Using PBE in VASP, I searched for the share of Na replaced by Li that brings the volume per atom of NaCl (rock salt) to 21.61 Å³, within 0.30 Å³. The available settings are 0, 25, 50, 75 and 100 %. No runs are possible between or beyond these values.

At 100 %, the first run gave 17.02 Å³. My first run used a setting at one end of the available range, and its value was already too low. That left only the settings on one side, so I ran 50 % next, which gave 20.35 Å³. Drawing a straight line through the last two results, I expected the target near 31 %. The closest setting I could use was 25 %, which gave 21.77 Å³. Since this lies within the tolerance, no further runs were needed. The search took three runs in total.